Task: find the strain along [010] under uniaxial stress at which ZrTiSe4 (P2/m) has a mean nearest-neighbour distance of 2.581 Å, give or take 0.001 Å. Each run uses r2SCAN+D3(BJ) in VASP 6.6.1. Runs are only possible at -3, -2, -1 and 0 %.

We start at 0 %. The result is 2.590 Å. The result so far is too high. Physics gives a guide here: stretching a crystal usually moves its atoms apart. Following it, we choose −2 % and obtain 2.584 Å. Fit a straight line to the last two points. It meets the target at about −3.0 %. So the next run is at −3 %, the nearest setting, and gives 2.581 Å. This is within the tolerance, so the search ends.

The runs above are summarised in the table that follows, in the order in which they were made.

| strain (%) | mean nearest-neighbour distance (Å) |
|---|---|
| 0 | 2.590 |
| −2 | 2.584 |
| −3 | 2.581 |